Finding the biaxial strain in the (0001) plane that gives TaWMoN3 (R3) the right strain normal to the plane

Calculations with PET-MAD-S 1.6 in UPET are used to track down the biaxial strain in the (0001) plane at which the strain normal to the plane of TaWMoN3 (R3) comes to −0.82 %, allowing a margin of 0.09 %. Because runs can only be performed at -1.5, -0.75, +0.75 and +1.5 %, the question comes down to choosing among these settings.

The first run, at −0.75 %, gives 0.50 %. So far the result is too high. Physics offers a guide here: a crystal that is stretched in a plane usually gets thinner across it. Following that hint, the next run uses +1.5 % and yields −0.88 %. This is within the tolerance of the target value, so no further runs are needed.